For GaSb (wurtzite), the pressure is sought at which the lattice parameter c equals 7.015 Å within a tolerance of 0.008 Å. The calculations use PBEsol in VASP. At settings other than 0, 1, 2, 3 and 4 GPa, no runs could be done.

Starting at 0 GPa, one obtains 7.099 Å. The current result is too high, and pressure usually shortens the lattice parameters. This fixes the side on which the next setting is chosen. At 2 GPa the calculation gives 7.017 Å. With 7.017 Å at 2 GPa, the target of 7.015 Å is met.